**Finding the strain along [0001] under uniaxial stress that gives Zr3Mn8Si (P3m1) a wanted maximum atomic spin moment**

Question: what strain along [0001] under uniaxial stress gives Zr3Mn8Si (P3m1) a maximum atomic spin moment of 0.55 μB, within 0.02 μB? Runs at several settings with PBEsol in VASP answer it. Possible runs are restricted to the settings -2.4, -1.2, 0 and +1.2 %.

Run 1 is at 0 %. It gives 0.67 μB.

Too high. One run alone does not tell which way to move, so a second run follows at -1.2 %, giving 0.54 μB. Since this lies within the tolerance, the setting is accepted and the search ends.